The aim is to find, among 15 crystals that contain sulfur, one with an effective hole mass of 0.42 mₑ to within 0.02 mₑ. Each candidate is calculated in turn with PBE in the unnamed plane-wave code. Earlier calculations give the minimum direct gap of each candidate:

```
candidate	structure	minimum direct gap (eV)
ScSbTeS2	Imm2	0.72
Zn2CdHgS4	P3m1	0.68
Mg6TeSe4S	P3m1	1.53
Zn6TeSe4S	P3m1	0.34
MgZn4S5	R3m	2.15
Al3GaS6	R3	2.07
LiCuS	P6_3/mmc	0.76
Ba3Zr2S7	I4/mmm	0.82
Na3PSe2S2	Fmm2	1.60
ZnBe2Cd3Se5S	P3m1	0.70
Mg3Cd3Se5S	P3m1	1.13
ZnS	zinc blende	2.01
ZrS2	Pca2_1	1.20
Mg2ZnCdS4	Cm	2.24
KNaH2S2	Pm	2.87
```

For crystals that contain sulfur, earlier results link a larger minimum direct gap to a larger effective hole mass in most cases. Candidates are picked with this in mind.

1. Starting with Na3PSe2S2, we obtain 0.82 mₑ.
2. This is too high, so the next candidate has a smaller minimum direct gap: Zn6TeSe4S, with 0.34 eV. It gives 0.27 mₑ.
3. From the last two results, a linear estimate points to a minimum direct gap of roughly 0.68 eV. Among those left, Zn2CdHgS4 is closest with 0.68 eV. It returns 0.32 mₑ.
4. A linear estimate from the last two results gives a minimum direct gap of about 1.36 eV. The closest remaining candidate is ZrS2, at 1.20 eV, which yields 0.42 mₑ.

With this, the crystal that was looked for is found.